## HfWO4 (P4/mmm): search over strain along [001] under uniaxial stress for a target density

Question for this entry: at which strain along [001] under uniaxial stress does the density of HfWO4 (P4/mmm) come to 11.646 g/cm³ (within 0.010 g/cm³)? I answer it with PBEsol runs in VASP 6.6.1. Runs are possible at -1.5, -0.75, 0, +0.75 and +1.5 % and at no other setting.

Run 1 at 0 %: 11.624 g/cm³.

The current value is too low, and stretching a crystal usually lowers its density. That points me to -0.75 %, which came out at 11.680 g/cm³.

I found no setting that works. Between the adjacent settings -0.75 % and 0 % the result passes through 11.646 g/cm³, but neither run is within tolerance. The nearer one is 0 % at 11.624 g/cm³. Drawing a straight line between the two results, I would expect the target at roughly -0.29 %.